Pressure required for a given lattice parameter a of AlFeO3 (R32)

At which pressure does the lattice parameter a of AlFeO3 (R32) come to 4.9111 Å, within 0.0020 Å? Calculations with r2SCAN, performed in the unnamed code, are used to answer this. Calculations are available only at the following settings: 0, 2, 4 and 6 GPa.

An initial run is made at 6 GPa and gives 4.8746 Å. The value so far is too low. Since pressure usually shortens the lattice parameters, the next run uses 2 GPa, which gives 4.8986 Å.

Drawing a straight line through the two most recent results gives an estimate of about −0.1 GPa. At 0 GPa, the nearest setting available, the value is 4.9110 Å. The result agrees with the target of 4.9111 Å within the tolerance, so no further runs are needed.